Calculations with r2SCAN (shifted to the HSEsol gap) in VASP 6.6.1 are used to find the biaxial strain in the (110) plane at which FeSi (P2_13) has an extinction coefficient at 193 nm of 1.81, to within 0.01. No settings other than -4.5, -3, -1.5 and 0 % were considered in the runs.

The first calculation, at 0 %, results in 1.99. A value that is too high was obtained in the first run, which used the extreme setting. Only one side is therefore left, and -1.5 % is run next, giving 1.90.

Linear estimation from the last two results gives about -3.0 %. At -3 %, the nearest setting available, 1.86 is obtained. A straight line through the last two runs reaches the target at about -4.9 %. The nearest available setting, -4.5 %, gives 1.81. The target of 1.81 is met within the tolerance, and the search is stopped.